Strain along [0001] under uniaxial stress as a handle on the volume per atom of Al4C3 (R-3m)

What we want is the strain along [0001] under uniaxial stress at which Al4C3 (R-3m) has a volume per atom of 11.50 Å³, give or take 0.01 Å³. To find it, we run r2SCAN calculations in VASP. Here the choice is fixed in advance: a run is possible at 0, +0.8, +1.6 and +2.4 % and at no other setting.

The first run, at 0 %, gives 11.43 Å³.

Here is the reasoning. The value is too low, and stretching a crystal usually gives it more volume. Following that, we pick +1.6 % and get 11.57 Å³.

Drawing a straight line through these two points, the target falls at roughly +0.80 %. We go to +0.8 %, the closest setting we can use, and get 11.50 Å³.

That is within the tolerance, so we stop.